Using VASP with PBEsol, a series of runs is made to locate the pressure at which the lattice parameter c of InNiAg2 (P3m1) matches 8.550 Å to within 0.004 Å. The available runs are restricted to 0, 2, 4, 6 and 8 GPa.

Starting at 0 GPa yields 8.628 Å.
The value so far is too high. Since pressure usually shortens the lattice parameters, the next setting lies on the side this indicates, and 4 GPa gives 8.591 Å.
The last two points, joined by a straight line, meet the target at around 8.4 GPa. Taking the nearest available setting, 8 GPa, the result is 8.549 Å.
The result is within tolerance, which concludes the search.